Here the aim is to adjust the biaxial strain in the (0001) plane until the strain normal to the plane of NaCoO2 (R-3m) comes within 0.1 % of -1.4 %. Each run is a calculation with LDA in CP2K. It should be kept in mind that runs are possible at -2, -1, +1 and +2 % and at no other settings.

To begin with, we try -2 %, and the result is 1.5 %. Our result is too high, and we use what is known to decide the next step. As a crystal that is stretched in a plane usually gets thinner across it, the appropriate setting is +1 %. With it we obtain -0.7 %. A linear estimate from the last two runs places the target near +2.0 %. The closest setting we can use is +2 %, and there the result is -1.4 %. The value agrees with the target of -1.4 % within the tolerance, which concludes the search after three runs.